For ZrWC2 (P-6m2), we look for the biaxial strain in the (0001) plane that gives a density of 10.10 g/cm³ within 0.02 g/cm³, using SevenNet-l3i5 calculations in SevenNet. We restrict the calculations to the settings -1.2, 0, +1.2 and +2.4 %, since the setup admits no others.

At 0 %, the first calculation yields 10.27 g/cm³.

The current value is too high. Since stretching a crystal usually lowers its density, the search moves to +1.2 %, which gives 10.11 g/cm³.

The value falls within the tolerance. We stop the search.